Searching among crystals that contain niobium for a target formation energy

The target is a formation energy of -3.0755 eV/atom, within 0.1000 eV/atom, among 11 crystals that contain niobium. Calculations with PBEsol in VASP were done for one candidate at a time. Values of the volume per atom from earlier calculations are available for all the candidates and are listed in the table.

| candidate | structure | volume per atom (Å³) |
|---|---|---|
| HfTi2NbO8 | P422 | 10.1 |
| NbVMn2O6 | R3 | 10.8 |
| TaNb2W3 | C2/m | 16.5 |
| Nb4WSi5 | R-3m | 16.3 |
| TiNbAl2Ru4 | P4/mmm | 14.0 |
| Nb2CuRu | P4/mmm | 15.1 |
| TaNb2WC4 | Pmm2 | 11.1 |
| BaCaZrNbO6 | Amm2 | 13.7 |
| NbNi | Pmma | 13.8 |
| Hf2NbCN2 | Imm2 | 11.3 |
| NbPt3 | P6_3/mmc | 15.4 |

In earlier results for crystals that contain niobium, the volume per atom and the formation energy mostly rise together, with a larger volume per atom going with a higher formation energy, and this guided the choice.

The search started with Nb4WSi5, giving a formation energy of -0.1090 eV/atom.

As this is too high, a crystal with a smaller volume per atom was needed, and NbVMn2O6, at 10.8 Å³, gives -2.0389 eV/atom.

Since the result is too high, I moved to HfTi2NbO8, whose volume per atom is smaller at 10.1 Å³, and this gives -3.0978 eV/atom.

This is close enough to -3.0755 eV/atom to meet the tolerance, so this crystal is the one that was wanted.